Our target is a band gap of 0.331 eV, with a tolerance of 0.080 eV. The candidates are 15 crystals that contain sulfur. We compute their band gaps one by one with PBEsol in VASP 6.6.1. Before starting, we collect the formation energy of each candidate. These results come from earlier calculations and appear in the table below.

| candidate | formation energy (eV/atom) |
|---|---|
| Zn3Sn2Se4S (Cm) | -0.40 |
| ScTlSeS (P2/m) | -1.31 |
| MgZn4Se4S (R3m) | -0.78 |
| Ca2Hf2S3O3 (Fmm2) | -2.60 |
| BaCa3S4 (Pm-3m) | -2.09 |
| Cd4SO3 (Pm-3m) | -0.80 |
| NaLi3S6 (Cm) | -0.72 |
| CdHgSeS (I-4m2) | -0.38 |
| NaS (P6_3/mmc) | -0.84 |
| ZnGa2S4 (Cccm) | -0.46 |
| KHSO4 (P2_1/c) | -1.67 |
| Hg2SeS (P-4m2) | -0.18 |
| Zn4Pb4Te5S3 (P3m1) | -0.30 |
| TaInS2 (P6_3/mmc) | -0.94 |
| CdSe4S (Pmn2_1) | 0.01 |

We can use a trend found in earlier results for crystals that contain sulfur. In these crystals, the band gap is mostly smaller where the formation energy is higher. That guides our choice.

A first calculation for NaLi3S6 yields a band gap of 0.887 eV.

That value is too high. A higher formation energy should help, so we try Zn3Sn2Se4S (-0.40 eV/atom). The result is 0.000 eV.

A linear estimate from the last two results suggests a formation energy of about -0.52 eV/atom. Among those left, ZnGa2S4 is nearest, at -0.46 eV/atom. Its result is 0.304 eV.

The value matches the target within the tolerance. This crystal is the one sought, found after three runs.